The aim is to find which of 12 crystals with the rock-salt structure has a Fermi velocity of 7.8 ×10⁵ m/s, to within 0.2 ×10⁵ m/s. The Fermi velocity is calculated with RPBE in GPAW, one candidate at a time.

Each candidate is listed below together with its mean atomic mass, which is already known.

```
candidate  mean atomic mass (u)
AlP                       28.98
NbN                       53.46
VN                        32.47
ScSb                      83.36
GaAs                      72.32
TaC                       96.48
HfN                       96.25
ZrC                       51.62
SiC                       20.05
TiN                       30.94
AlSb                      74.37
ScBi                     126.97
```

Previous work on crystals with the rock-salt structure shows that a higher mean atomic mass usually goes with a higher Fermi velocity. Within crystals with the rock-salt structure, this serves as a guide when choosing which candidate to calculate.

First, TaC is calculated, giving a Fermi velocity of 9.4 ×10⁵ m/s. This is too high, so the next candidate has a lower mean atomic mass: GaAs, with 72.32 u. It gives 9.0 ×10⁵ m/s. Since the result exceeds the target, ZrC is chosen next for its lower mean atomic mass of 51.62 u. Its value is 5.7 ×10⁵ m/s. Too low, so the search moves to a higher mean atomic mass. NbN, at 53.46 u, yields 8.5 ×10⁵ m/s. The search ends here without a result. By the rule applied and the data gathered, the mean atomic mass of the wanted crystal ought to lie between 51.62 u and 53.46 u. No remaining candidate has a value in this window. The closest approach was 8.5 ×10⁵ m/s, for NbN.